Our goal is a crystal with a maximum zone-centre phonon frequency without LO shift of 667.26 cm⁻¹, allowing 10.00 cm⁻¹ either way. There are 12 crystals of space group Cmmm to choose from, and each calculation, done with PBE in SIESTA, covers one of them.

The table below gives the mean atomic mass of each candidate, which is known beforehand.

```
candidate  mean atomic mass (u)
NbInO4                    45.29
ZrHfO4                    55.62
GePbO4                    57.30
NbGaO4                    37.77
MnWO4                     50.46
NbSi                      60.50
NbAlO4                    30.65
ScNbO4                    33.64
Ni5Si3                    47.21
NbTlO4                    60.21
HfTiN                     80.12
TiMnO4                    27.80
```

To choose the next candidate, we use a trend from earlier results for crystals of space group Cmmm: where the mean atomic mass is higher, the maximum zone-centre phonon frequency without LO shift is mostly lower. First up is NbInO4, with a result of 755.96 cm⁻¹. Too high a result points to a higher mean atomic mass, and ZrHfO4, at 55.62 u, is calculated next, yielding 764.52 cm⁻¹. The value for ZrHfO4 went the wrong way. This shows that the mean atomic mass is only a rough guide. Since the result exceeds the target, the next candidate has a higher mean atomic mass. This is NbSi (60.50 u), which gives 391.47 cm⁻¹. Using a linear estimate through the last two points, we aim for a mean atomic mass of about 56.89 u. That leads us to GePbO4, with 57.30 u, and the result is 662.55 cm⁻¹. So this crystal is the one we were looking for.